### Searching among point defects in crystals that contain titanium for a given maximum gap near the Fermi level

One at a time, 8 point defects in crystals that contain titanium are calculated with PBEsol in GPAW until one has a maximum gap near the Fermi level of 0.85 eV, within 0.04 eV.

The distance to the site's neighbours of the candidates, taken from earlier calculations, is listed below.

```
candidate  crystal structure                      defect  mean distance to neighbours (Å)
TiSi3O8                 Immm   F-doped, cell of 36 atoms                           1.9942
TiPtGe          half-Heusler  La-doped, cell of 24 atoms                           2.7546
TiSiC2                  P3m1                    11.1% Bi                           2.1967
TiSn3S8                 R-3m                     6.25% I                           2.9786
TiGe3O8                 C2/m                     4.17% N                           1.9438
HfTiO4                 I-4m2  Pd-doped, cell of 30 atoms                           2.0145
TiGeO3                     –             16.7% Sb, sheet                           1.9782
KTiCuN2                P-4m2                    16.7% Sr                           2.7597
```

Earlier results for point defects in crystals that contain titanium show that those with a larger distance to the site's neighbours mostly have lower values of maximum gap near the Fermi level. This guides the choice. The search starts with Pd-doped HfTiO4: 1.38 eV. This is more than the target, which points toward a larger distance to the site's neighbours. TiSiC2 with 11.1% Bi, with 2.1967 Å, gives 0.82 eV. Being close enough to 0.85 eV, this crystal ends the search.